**Searching for a wanted formation energy across crystals that contain tin**

Our goal is a crystal with a formation energy of -0.405 eV/atom, within 0.100 eV/atom, chosen from 16 crystals that contain tin. The calculations use r2SCAN in VASP, and we run them for one candidate at a time.

The table below lists the mean nearest-neighbour distance of each candidate, known from earlier calculations.

```
candidate	structure	mean nearest-neighbour distance (Å)
In4Au3Sn2	P-3m1	2.8602
Ba2TiSnO6	P4mm	2.1471
TiSn3Se2S6	C2	2.5191
HfTi5Sn4	P4/m	2.7732
Pd4Ge2SnPb	P2_1	2.5803
SnSiO4	P6_3	1.6661
Y4Pt4GeSn3	P-43m	2.8341
CuSi2SnO6	C2/c	1.7036
Ti4PdPt3Si3Sn	R3m	2.5433
K2SnPbO4	P-6m2	2.2148
In3Cu2Sn	Amm2	2.8251
ZrPtSn2S8	C2/m	2.4735
ZrSnO3	P4mm	2.0972
Zn2Cd2SnTe5	Cc	2.7210
HfSnS4	P-42_1m	2.5110
SiGeSnO6	P2	1.6857
```

Among crystals that contain tin, a larger mean nearest-neighbour distance mostly goes together with a higher formation energy, as earlier results show. This gives us a useful hint for choosing the next candidate.

To begin, we calculate In4Au3Sn2 and obtain a formation energy of -0.229 eV/atom.

To bring the value down, a crystal with a smaller mean nearest-neighbour distance is needed. HfTi5Sn4, with a mean nearest-neighbour distance of 2.7732 Å, gives -0.292 eV/atom.

The last two results define a straight line, and that line meets the target at a mean nearest-neighbour distance of about 2.6172 Å. Of the remaining candidates, Pd4Ge2SnPb, with 2.5803 Å, is the best match. It gives -0.403 eV/atom.

Because this result is within the tolerance, this crystal is the one we were looking for.